Searching crystals that contain iridium for a target degree of spin polarisation near the Fermi level

Goal: among 14 crystals that contain iridium, one with a degree of spin polarisation near the Fermi level of 28 %, within 3 %. Candidates run one by one with PBE in Quantum ESPRESSO 7.5. Mean atomic mass is known for all candidates and listed here:

```
candidate,mean atomic mass (u)
FePt2Ir (Heusler),159.6
Co3Ir (R-3m),92.3
Ca2LaIrO6 (R-3),50.7
Cs2IrI3Cl3 (R3m),105.0
Mn2FeIr (Heusler),89.5
BaMnIrAs2 (I-4m2),106.9
Ag3Ir (Pnnm),129.0
Ni2AuIr (Pmmm),126.6
Co3Ir2 (Immm),112.2
Ba2LaIrO6 (Fm-3m),70.2
Co2IrRu (C2/m),102.8
Mn3Al3Ir2 (P-6m2),78.8
Co2Ir (C2/c),103.4
Co2NiIr (P4/mmm),92.2
```

For crystals that contain iridium, earlier results link a higher mean atomic mass mostly to a lower degree of spin polarisation near the Fermi level, which guides the next choice. Start with Ba2LaIrO6. Its degree of spin polarisation near the Fermi level is 94 %. To bring the result down, Ni2AuIr was tried, having a higher mean atomic mass of 126.6 u. It gives 8 %. By a straight line through the last two points, the target lies near 113.5 u in mean atomic mass. Co3Ir2 (112.2 u) is nearest and gives 29 %. It is within tolerance, so this is the crystal sought.